Setting the volume per atom of WMoN2 (P3m1) through the biaxial strain in the (10-10) plane

Which biaxial strain in the (10-10) plane brings the volume per atom of WMoN2 (P3m1) to 10.27 Å³? We accept anything within 0.01 Å³. To find out, we run PBE in the unnamed plane-wave code. There are runs at -1, -0.5, 0, +0.5 and +1 %. Those are the only settings we can use.

First try: 0 %. That gives 10.14 Å³. Right now we are too low. From physics, stretching a crystal usually gives it more volume. So the next run should use +1 %. That run gives 10.27 Å³. This meets the target 10.27 Å³ within the tolerance. No more runs are needed.